Search over pressure for a set volume per atom of TiTe2 (CdI2 type)

The task is to find the pressure for which the volume per atom of TiTe2 (CdI2 type) equals 27.31 Å³, allowing 0.10 Å³. Runs are done with r2SCAN+rVV10 in the unnamed code. We are restricted to -1, 0, 0.3, 1.5, 5, 7.5 and 10 GPa. Any other setting cannot be run.

Starting at 10 GPa gives 22.76 Å³. 1.5 GPa next, because the value is too low and pressure lowers the volume per atom. Result: 26.14 Å³. From a linear estimate the target lies at about −1.44 GPa. The run at −1 GPa, as near as is available, gives 28.61 Å³. A straight line through the last two runs reaches the target at about 0.32 GPa. Nearest available setting is 0.3 GPa, which gives 27.02 Å³. The last two runs, joined by a straight line, meet the target at roughly 0.06 GPa. Using 0 GPa, the nearest available, gives 27.29 Å³. That meets the target of 27.31 Å³ within tolerance. No further runs needed.